Adjusting biaxial strain in the (100) plane to reach a target volume per atom for GaAlN2 (Cm)

The task is to find the biaxial strain in the (100) plane at which GaAlN2 (Cm) has a volume per atom of 10.780 Å³, to within 0.020 Å³. I use PBEsol in VASP 6.6.1 for the runs. Runs are possible at -0.75, 0, +0.75 and +1.5 %, and at no settings outside this list.

Starting at 0 %, I get 10.912 Å³. At this point the result was too high. It is known that stretching a crystal usually gives it more volume, so the next run used -0.75 % and gave 10.791 Å³. The value is within the tolerance, which completes the search in two runs.